Sought is the strain along [111] under uniaxial stress at which SiC (zinc blende) has a mean nearest-neighbour distance of 1.8721 Å (within 0.0020 Å). Calculations with PBEsol in GPAW are used for this. Runs may be carried out at -3, -1.5, 0, +1.5 and +3 %, and at no other settings.

At +1.5 %, a value of 1.8933 Å is found in the first run. It is known that stretching a crystal usually moves its atoms apart. With the current value too high, the search was therefore moved to 0 %, which gave 1.8899 Å.

Since the last step was in the right direction but too small, -3 % is calculated next, yielding 1.8535 Å. A straight line through the last two runs reaches the target at about -1.5 %. The nearest available setting, -1.5 %, gives 1.8709 Å. The target of 1.8721 Å is reached within the tolerance. No further settings were tried.